# Selecting a crystal by elastic constant C44 from a set of crystals that contain carbon

Using MACE-MPA-0 calculations in MACE 0.3.16, one crystal at a time, we look among 12 crystals that contain carbon for an elastic constant C44 of 155 GPa, within 5 GPa. The table below lists, for each candidate, the formation energy obtained in earlier calculations.

| candidate | formation energy (eV/atom) |
|---|---|
| ZrWC2 (P3m1) | −0.008 |
| TiC (zinc blende) | −0.208 |
| Mn3In2Ru3C2 (P-4m2) | 0.010 |
| HfTiWC (P-6m2) | −0.300 |
| NbVC2 (P4/mmm) | −0.459 |
| CrMoC2 (P-3m1) | 0.036 |
| HfV2CN2 (P3m1) | −1.024 |
| MoSiC2 (R3m) | 0.144 |
| Rb4AuIrC4 (P-3m1) | 0.028 |
| Si5Ge5C2 (P3m1) | 0.308 |
| YNbC2 (R-3m) | −0.467 |
| Ge3Sn2C (P3m1) | 0.377 |

For crystals that contain carbon, earlier results indicate that formation energy and elastic constant C44 mostly run against each other. A higher formation energy tends to mean a smaller value of elastic constant C44, and we let this steer the search. The first candidate is TiC, and its elastic constant C44 comes out as 70 GPa. We are below the target and therefore move to a lower formation energy. For HfV2CN2, at −1.024 eV/atom, we find 153 GPa. With this result the search ends, since the crystal matches the target of 155 GPa.